For GaTe (single layer), the biaxial strain in its plane is sought at which the ionisation energy equals 5.63 eV within a tolerance of 0.01 eV. The calculations use HSE06@PBE in GPAW. Before these calculations, the structures were relaxed with PBE. At settings other than -0.75, 0, +0.75 and +1.5 %, no runs could be done.

The calculation at 0 % serves as a starting point and gives 5.65 eV. Being too high, the result calls for a change of setting whose direction is not yet known. The run at +1.5 % gives 5.60 eV. A straight line through the last two runs reaches the target at about +0.60 %. The nearest available setting is +0.75 %, which gives 5.63 eV. This lies within the tolerance, and the search ends after three runs.